The task: find the biaxial strain in the (0001) plane at which Co4Si3Ge (R3) has a density of 7.232 g/cm³, to within 0.009 g/cm³. Each run is a MACE-MPA-0 calculation in MACE. The choice is limited to -1, -0.5, 0, +0.5 and +1 %, the only settings at which runs can be made.

We start at 0 % and get 7.319 g/cm³. The value is too high. Since stretching a crystal usually lowers its density, the next setting to try is +0.5 %, which gives 7.274 g/cm³. Draw a straight line through the last two results: it hits the target near +0.97 %. The nearest setting we can use is +1 %, and it gives 7.228 g/cm³. This is within the tolerance, so the search stops here.